Among 8 crystals that contain gallium, the aim is to find a crystal with a formation energy of -0.23 eV/atom, within 0.04 eV/atom. Each candidate is calculated in turn, using PBEsol in VASP. Each candidate's volume per atom has been calculated before, and the table below summarizes these results.

```
candidate    structure  volume per atom (Å³)
Al3Ga2B3N8          Pm                 8.839
Ti2GaAgO6       P4/mmm                11.107
Ga2In4Sb3P3         Cm                27.674
Sc3Ga2InN6        C2/m                10.854
Mn3CrGa2          Amm2                11.466
Ga3InAsP3           Cm                21.941
GaIn4B3Sb8        P3m1                26.937
AlGa3In4P8        P3m1                22.666
```

Earlier results for crystals that contain gallium indicate that a larger volume per atom mostly goes with a higher formation energy, and the workflow uses this to choose among the candidates.

The search starts with Al3Ga2B3N8, and the calculation gives -1.00 eV/atom.

The result falls short of the target, so the search moves to Ga3InAsP3, whose volume per atom of 21.941 Å³ is larger. It gives -0.31 eV/atom.

A straight line through the last two results puts the target at a volume per atom of about 23.460 Å³. Of the remaining candidates, AlGa3In4P8 comes closest with 22.666 Å³, and it gives -0.29 eV/atom.

With the last result too low, GaIn4B3Sb8 is chosen next for its larger volume per atom of 26.937 Å³. Its calculation gives 0.32 eV/atom.

After four runs, the workflow stops without a crystal that meets the target of -0.23 eV/atom. The results and the search rule both point to a volume per atom between 22.666 Å³ and 26.937 Å³, but no candidate left untried lies there. Of the crystals computed, AlGa3In4P8 came nearest, with -0.29 eV/atom.